We ask at which biaxial strain in the (0001) plane the mean nearest-neighbour distance of Zn5CoO6 (P3m1) reaches 1.9668 Å, within 0.0010 Å, and answer this with calculations using rigid-ion Morse in LAMMPS. Only the settings -1, 0, +1 and +2 % enter the calculations, so the answer must come from among them.

At 0 %, the first calculation yields 1.9643 Å.

The current result is too low, and stretching a crystal usually moves its atoms apart. The next run therefore uses +2 % and yields 1.9759 Å.

The target lies between the results at 0 % and +2 %, so the next run is at +1 %, between them. It gives 1.9704 Å.

The search ends without a match. Settings 0 % and +1 % bracket the target of 1.9668 Å, yet both miss it by more than the tolerance. The nearer result belongs to 0 %, at 1.9643 Å, and a straight line through the two results crosses the target at about +0.4 %.

The runs discussed above appear in order in the following table.

```
strain (%)  mean nearest-neighbour distance (Å)
0                                        1.9643
2                                        1.9759
1                                        1.9704
```